The aim of this part of the work was to locate the share of In replaced by Al for which the formation energy of MgIn4CdS8 (F-43m) equals -0.787 eV/atom within a tolerance of 0.020 eV/atom. The calculations were carried out with PBE in VASP 6.6.1. Since runs are possible only at 0, 25, 50, 75 and 100 %, the answer is restricted to these values.

We began at 75 %, where the calculation yields -0.963 eV/atom. The result lies below the target. Because one run alone does not indicate the direction of change, we carried out a second calculation at 100 %, which yields -1.067 eV/atom. The straight line defined by the last two results crosses the target at approximately 33 %, so the next run was made at 25 %, the nearest available setting. It yields -0.779 eV/atom. This value lies within the tolerance, so the search was complete after three runs.